NbCu3S4 (P-43m): determination of the share of S replaced by Se required for a specified refractive index

At what share of S replaced by Se does NbCu3S4 (P-43m) have a refractive index of 2.50, within 0.01? This is determined by calculation, using PBE in VASP. The settings that can be calculated are 0, 25, 50, 75 and 100 %. Values in between cannot be run.

The initial run was made at 100 % and gave 2.69.

Because the first setting was at the edge of the range and its value was too high, the remaining settings all lie in one direction. 75 % follows and returns 2.65.

The last step went the right way but not far enough, so the next run was at 25 %. It gives 2.56.

That was in the right direction but short of the target. Going further, to 0 %, gives 2.50.

This meets the target of 2.50 within tolerance. The search is complete after four runs.

The table below lists each run in turn, from first to last.

```
share replaced (%),long-wavelength refractive index
100,2.69
75,2.65
25,2.56
0,2.50
```